We search 13 crystals of space group P-3m1 for a band gap of 3.11 eV, within 0.20 eV, calculating one candidate at a time with HSE06 in VASP. The geometry comes from another method: we relax each crystal structure with r2SCAN before computing anything else. The table gives the mean atomic mass of each candidate, which we know from the start:

| candidate | mean atomic mass (u) |
|---|---|
| YBiO3 | 69.2 |
| Mg2ZnO3 | 27.0 |
| Zr2CN4 | 35.8 |
| Al7InP8 | 34.5 |
| Rb2PtC2 | 78.0 |
| SnSiO4 | 35.1 |
| Pb3TeSe2 | 151.2 |
| LiLaCu2P2 | 55.8 |
| YScAl2O6 | 28.4 |
| MgCd2O3 | 49.5 |
| TiTa | 114.4 |
| PdPtTe4 | 135.3 |
| Ba3ZrSn2O9 | 59.0 |

Here the mean atomic mass helps us. For crystals of space group P-3m1, earlier results show that a higher mean atomic mass mostly means a smaller band gap, so we pick candidates accordingly. Our first calculation, for Mg2ZnO3, gives a band gap of 4.95 eV. That is too high, so we pick a crystal with a higher mean atomic mass: YBiO3, at 69.2 u, which gives 3.18 eV. This crystal meets 3.11 eV, and we need to look no further.